This search covers 12 crystals of two elements. We seek a density of 3.513 g/cm³ within 0.300 g/cm³. Each candidate is calculated in turn with PBE in VASP 6.6.1. Below, each candidate appears with its known mean atomic mass.

| candidate | structure | mean atomic mass (u) |
|---|---|---|
| Na3Sc | P4/mmm | 28.48 |
| SrOs | P2_13 | 138.93 |
| CaNi2 | cubic Laves | 52.49 |
| HfTa3 | Cu3Au type | 180.33 |
| ZnC3 | P6_3/mmc | 25.35 |
| GaSi2 | P-6m2 | 41.96 |
| Ti2Ga3 | P-3m1 | 60.98 |
| Cd3C | Cu3Au type | 87.31 |
| Al2H | antifluorite | 18.32 |
| In4Sb | Cmmm | 116.21 |
| PbSe | Cm | 143.09 |
| ZnS | zinc blende | 48.72 |

Among crystals of two elements, those with a higher mean atomic mass mostly have a higher density, according to earlier results. The search uses this trend.

For In4Sb, the first candidate, the density is 6.286 g/cm³. Since the value is too high, we try Ti2Ga3. Its mean atomic mass of 60.98 u is lower. The result is 5.591 g/cm³. This is too high, so a crystal with a lower mean atomic mass is next: Na3Sc, with 28.48 u. It gives 1.511 g/cm³. The last two results suggest, by a linear estimate, a mean atomic mass of about 44.43 u. GaSi2 is closest among those left, at 41.96 u. It yields 3.344 g/cm³. This is the crystal sought. In total, four runs were made.